This page tracks a search through 13 crystals of space group C222_1 for a longitudinal speed of sound of 4.371 km/s within 0.200 km/s, with each candidate calculated separately in UPET at the PET-OMat-S level. The mean atomic mass is already known for every candidate and is listed below.

| candidate | mean atomic mass (u) |
|---|---|
| NaLiGa2Se4 | 60.7 |
| Fe3CoB4 | 33.7 |
| Ga2AgAsSeS | 72.2 |
| RbLaSi4 | 56.1 |
| SnSiO4 | 35.1 |
| AlIn2B2Sb5 | 88.7 |
| SnPb3C2 | 127.4 |
| In3AsP2 | 80.2 |
| ZnCdHgSe3 | 102.5 |
| Al3SbAsP | 51.4 |
| Si3GeC2 | 30.2 |
| NaLiIn2Se4 | 71.9 |
| YGaSb2 | 100.5 |

Earlier results for crystals of space group C222_1 show that those with a higher mean atomic mass mostly have a lower longitudinal speed of sound, and this guides which candidate to try next.

The first candidate is Fe3CoB4, and its longitudinal speed of sound comes out as 7.841 km/s.

That is too high, so a crystal with a higher mean atomic mass is next: AlIn2B2Sb5, whose mean atomic mass is 88.7 u. It gives 4.109 km/s.

From a straight line through the previous two points, the target should correspond to a mean atomic mass near 84.8 u. In3AsP2, with 80.2 u, is the closest candidate left and comes out at 4.396 km/s.

This crystal therefore fulfils the search, which ends after three runs.